The goal was to find, among 10 crystals of two elements, a crystal with a mean nearest-neighbour distance of 2.0389 Å, give or take 0.0300 Å. Candidates were calculated one by one with r2SCAN+rVV10 in VASP.

The table gives the mean atomic mass of each candidate, known in advance.

```
candidate  structure  mean atomic mass (u)
MoS3            Pnma                    48
TiW             Cmmm                   116
MoF6           Im-3m                    30
B2Te3           R-3c                    81
Zn3Pd          P-6m2                    76
Si11Sn            C2                    36
SnO2            Pbcn                    50
GeC         wurtzite                    42
TiTe2      CdI2 type                   101
LaI3             R-3                   130
```

Previous calculations on crystals of two elements had shown a tendency for the mean nearest-neighbour distance to be larger when the mean atomic mass was higher. That tendency guided which candidate came next.

The search began with TiW, which gave 2.7297 Å. The value was too high, pointing to a lower mean atomic mass. The next candidate, SnO2 with 50 u, gave 2.0304 Å. That was close enough to 2.0389 Å, so this crystal was the one the search had been looking for. It took two runs.